# The band gap of crystals of four elements: looking for a match

Here we ask which of 14 crystals of four elements comes within 0.10 eV of a band gap of 1.58 eV. Calculations with PBE in GPAW with local orbitals are run for one candidate after another. The structures used here come from an earlier relaxation with PBEsol. The following table gives the known mean atomic mass for every candidate.

| candidate | mean atomic mass (u) |
|---|---|
| K2LiBiI6 (Fm-3m) | 106 |
| ScZn2Se3F (P-6m2) | 62 |
| AlGaIn2O6 (R3) | 42 |
| ZrHfTi2Si8 (Cm) | 49 |
| ZnBeCdTe3 (Cc) | 95 |
| HfGe2SnO8 (I-4) | 48 |
| MgTiBi2O6 (R-3) | 59 |
| TaPb2BiO6 (Amm2) | 90 |
| TaCu3As2I2 (Cc) | 97 |
| Si3GeSn2N8 (Pm) | 36 |
| Al2Ga2SbN3 (Pm) | 45 |
| MgZn3Ge4Te12 (Pm) | 102 |
| ScZn2Al3O8 (R-3m) | 27 |
| CaCdC2O6 (R-3) | 27 |

Earlier results show that, for crystals of four elements, the band gap is mostly smaller where the mean atomic mass is higher. This is the rule we use to pick candidates.

The first candidate is MgZn3Ge4Te12, and its band gap comes out at 0.00 eV. That is too low, so next we take a crystal with a lower mean atomic mass: MgTiBi2O6, whose mean atomic mass is 59 u. It gives 2.43 eV. The value lies above the target, so we turn to TaPb2BiO6, whose mean atomic mass of 90 u is higher. It comes out at 1.56 eV. This is the crystal we were looking for.